At which biaxial strain in the (0001) plane does the band gap of MgBr2 (CdI2 type) come to 4.096 eV, within a tolerance of 0.010 eV? To answer this, a series of PBEsol calculations was run in FLEUR. The crystal structures used in these calculations had previously been relaxed with PBE+D3(BJ). Calculations are available only at -1, -0.5, 0, +0.5 and +1 %, so the answer can be given only in terms of these settings.

The first run, at 0 %, gives 4.235 eV. Since the result is too high and the direction of change is not yet known, a second run is carried out at +0.5 %, which yields 4.168 eV. From a straight line through the last two results, the target should be reached at about +1.04 %, and the run at the nearest available setting, +1 %, yields 4.100 eV. No further calculation is required, as this result already lies within the tolerance.